# Searching crystals with the rock-salt structure for a wanted lattice parameter a

The question is which of 10 crystals with the rock-salt structure has a lattice parameter a of 6.48 Å, within 0.09 Å. It is answered by calculating the lattice parameter a of the candidates one by one, with MACE-MPA-0 in MACE. The mean atomic mass of each candidate is already known and is listed in the following table.

| candidate | mean atomic mass (u) |
|---|---|
| CsBr | 106.4 |
| LiC | 9.5 |
| RuSi | 64.6 |
| TiSi | 38.0 |
| TaGe | 126.8 |
| PdH | 53.7 |
| CuSe | 71.3 |
| BP | 20.9 |
| BaS | 84.7 |
| ZrC | 51.6 |

Among crystals with the rock-salt structure, a higher mean atomic mass has mostly been found together with a larger lattice parameter a in earlier results. The search is guided by this rule.

The first candidate is LiC, for which a lattice parameter a of 4.21 Å is obtained. This result is too low, so a crystal with a higher mean atomic mass is chosen next: BaS, whose mean atomic mass is 84.7 u. It gives 6.46 Å. Since the result is close enough to the target, 6.48 Å, this crystal is taken as the answer.